We search 14 crystals that contain molybdenum for a minimum direct gap of 1.04 eV. The tolerance is 0.03 eV. Candidates are calculated one after the other with PBE in GPAW 26.7.0. The crystal structures were relaxed with PBE+D3(BJ) beforehand.

We already know the mean atomic mass of all candidates. The table shows it.

\begin{tabular}{lrr}
\hline
candidate & structure & mean atomic mass (u) \\
\hline
MoSeS & R3m & 69.0 \\
Mo2SeS3 & P3m1 & 61.2 \\
W3MoTe2Se6 & P3m1 & 114.7 \\
WMoSe2S2 & P-6m2 & 83.6 \\
Mo2TeSeS2 & P3m1 & 77.1 \\
Mo4SeS7 & Pm & 57.3 \\
Mo4Te3Se5 & P3m1 & 96.8 \\
Mo4Se7S & Pm & 80.7 \\
MoTeSe & P3m1 & 100.8 \\
WMoTeSe3 & Pmc2\_1 & 107.4 \\
W3MoSe6S2 & P3m1 & 98.8 \\
WMoSe4 & C2/m & 99.3 \\
WMoS4 & Cm & 68.0 \\
WMo3S8 & Pmm2 & 60.7 \\
\hline
\end{tabular}

Among crystals that contain molybdenum, those with a higher mean atomic mass mostly have a smaller minimum direct gap, according to earlier results. The search uses this trend.

For Mo2SeS3, the first candidate, the minimum direct gap is 1.30 eV. Too high, so a crystal with a higher mean atomic mass is tried: Mo4Se7S, at 80.7 u, which gives 1.04 eV. It meets the target within the tolerance. The search ends after two runs.